The aim was to find the biaxial strain in the (0001) plane at which the volume per atom of ZnCdSeS (P3m1) reached 25.202 Å³, within 0.030 Å³. Calculations with PET-OMat-S in UPET were used. Runs were possible only at -1, -0.5, 0, +0.5 and +1 %.

At 0 %, the first run gave 24.878 Å³. The last value came out too low. As stretching a crystal usually gives it more volume, the appropriate side was clear, and +0.5 % produced 25.034 Å³. A straight line through the last two runs reached the target at about +1.04 %. The nearest available setting, +1 %, gave 25.194 Å³. The tolerance was met at this point, and the search for 25.202 Å³ was complete.